We determine the share of Ag replaced by Pd at which Ag5Hg4 (I4/mmm) has a density of 13.1 g/cm³. The tolerance is 0.1 g/cm³. Calculations use r2SCAN as implemented in VASP. Calculations are available only at 0, 20, 60, 80 and 100 %.

At 60 %, the first calculation yields 13.5 g/cm³.

This value is too high. One run does not show the direction, so we try 100 %. It gives 13.9 g/cm³.

We draw a straight line through the last two results. It reaches the target at about 20 %. At 20 %, the nearest option, we obtain 12.9 g/cm³.

Settings 20 % and 60 % are adjacent, and their results enclose the target of 13.1 g/cm³. Neither is within the tolerance. The search therefore ends without a match. The nearest result is 12.9 g/cm³, obtained with 20 %. Interpolation suggests about 33 %.